Here the search is over 10 films with (110) faces that contain arsenic for an electron affinity of 4.170 eV, allowing 0.030 eV. The calculations are done one at a time with PBE in VASP 6.6.1. For each candidate we already have the mean nearest-neighbour distance from earlier calculations:

| candidate | crystal structure | film | mean nearest-neighbour distance (Å) |
|---|---|---|---|
| MgSnAs2(110) | I-42d | 4.3 Å | 2.560 |
| In5Sb2As3(110) | – | 11 Å, Sb at the surface | 2.682 |
| ScAsO4(110) | I4_1/amd | 9.7 Å | 1.791 |
| LiCdAs(110) | half-Heusler | 6.7 Å | 2.689 |
| CdSiAs2(110) | I-42d | 6.3 Å | 2.424 |
| In2AsP(110) | I-42d | 8.6 Å | 2.584 |
| Ga5Sb2As3(110) | – | 10 Å, Sb at the surface | 2.496 |
| Al5As3P2(110) | – | 10 Å, P at the surface | 2.412 |
| In3As2P(110) | – | 13 Å, P at the surface | 2.622 |
| NaAlAsI(110) | Fmmm | 11.7 Å | 2.657 |

To choose the next candidate, it helps that for films with (110) faces that contain arsenic a larger mean nearest-neighbour distance has mostly gone with a smaller electron affinity in earlier results.

Starting with CdSiAs2(110), the calculated electron affinity is 4.615 eV.

Since the result is too high, I moved to a crystal with a larger mean nearest-neighbour distance, namely LiCdAs(110) (2.689 Å), which gives 3.774 eV.

A linear estimate based on the last two results points to a mean nearest-neighbour distance of around 2.564 Å. I took MgSnAs2(110), whose mean nearest-neighbour distance of 2.560 Å is closest, and got 4.150 eV.

So this is the one, and the search ends after three runs.